Target: a lattice parameter a of 4.81 Å within 0.01 Å for AlMoGe (P3_212). Variable: share of Ge replaced by Si. Calculations: PBEsol, VASP 6.6.1. Given: calculations can be carried out at 0, 33.3, 66.7 and 100 % and at no intermediate or further setting.

The first run is at 66.7 % and gives 4.75 Å.

The result falls short of the target. To find the direction, a second run is made at 100 %, giving 4.72 Å.

A straight line through the last two runs reaches the target at about 0 %. The nearest available setting is 0 %, which gives 4.80 Å.

That meets the target of 4.81 Å within the tolerance, so no further run is needed.